InBiPBr (single layer): film height against biaxial strain in its plane

For InBiPBr (single layer), the film height depends on the biaxial strain in its plane. Using PBEsol in GPAW 26.7.0, we search for the biaxial strain in its plane that gives 4.84 Å, within 0.01 Å. Consider only 0, +1, +2 and +4 %, since runs at any other setting are not possible here.

At +4 %, the calculation yields 4.70 Å.

At the outermost setting the value is too low. The remaining candidates all lie on one side, and the next is +1 %. This run gives 4.84 Å. Since this agrees with the target 4.84 Å within the tolerance, the search stops here.